**Selecting a crystal by its transverse speed of sound from among crystals that contain mercury**

The task is to find, among 9 crystals that contain mercury, a crystal with a transverse speed of sound of 1.49 km/s, within 0.02 km/s. Candidates are calculated one after another with optB88-vdW in SIESTA. The table below lists the candidates together with their mean atomic mass, which is already known.

| candidate | structure | mean atomic mass (u) |
|---|---|---|
| RbHgBr3 | cubic perovskite | 105.15 |
| Cd3HgSeS3 | P3m1 | 89.12 |
| CdHgS2 | P3m1 | 94.28 |
| HgTe | zinc blende | 164.09 |
| HgF2 | fluorite | 79.53 |
| KHgCl3 | cubic perovskite | 69.21 |
| HgTe | NiAs type | 164.09 |
| HgTe | wurtzite | 164.09 |
| HgTe | P3_121 | 164.09 |

Earlier results for crystals that contain mercury show that those with a higher mean atomic mass mostly have a lower transverse speed of sound. This guides the choice of the next candidate.

We begin with KHgCl3, which gives 1.73 km/s. Too high. We move to a higher mean atomic mass and take RbHgBr3, whose mean atomic mass is 105.15 u. The result is 1.46 km/s. A straight line through the last two results puts the target at a mean atomic mass of about 101.16 u. Of the remaining candidates, CdHgS2 comes nearest (94.28 u), and it gives 1.49 km/s. This agrees with the target of 1.49 km/s within the tolerance, which identifies the crystal sought after three runs.